The following question is considered: at which biaxial strain in the (001) plane is a density of 6.29 g/cm³ obtained for CoNiSi2 (Pmn2_1), within 0.01 g/cm³? It is answered by calculations with PBEsol in VASP 6.6.1. The settings open to calculation are restricted to -1, 0, +1 and +2 %.

A value of 6.23 g/cm³ results from the first run, at 0 %. Because the current result is too low and stretching a crystal usually lowers its density, the search proceeds to -1 %. The value found there is 6.29 g/cm³. With this result the target of 6.29 g/cm³ is reached within the tolerance, and the search is ended.